The aim was to find, among 12 crystals of space group Pnnm, a crystal whose static permittivity equals 6.69 to within 0.20. Each candidate was calculated in turn using PBEsol in VASP. The table below gives the minimum direct gap of every candidate as known from previous calculations.

```
candidate  minimum direct gap (eV)
CaF2                         6.796
Mg2C3                        2.596
AlH3                         3.165
AlGaCu2O4                    1.502
AlS                          1.904
InS                          1.472
CaI2                         3.334
MgCl2                        4.826
CaBr2                        4.500
SrCl2                        5.265
CdCl2                        2.707
GaSe                         1.595
```

Earlier data for crystals of space group Pnnm suggest that the minimum direct gap and the static permittivity vary in opposite directions: where the minimum direct gap is larger, the static permittivity is mostly lower. The choice of candidates followed this pattern.

1. The initial candidate was SrCl2, whose static permittivity came out at 7.37.
2. With the result above the target, the search moved to CaF2, whose minimum direct gap is larger at 6.796 eV, and obtained 6.67.

As the value lies within the tolerance, this is the crystal sought, found after two runs.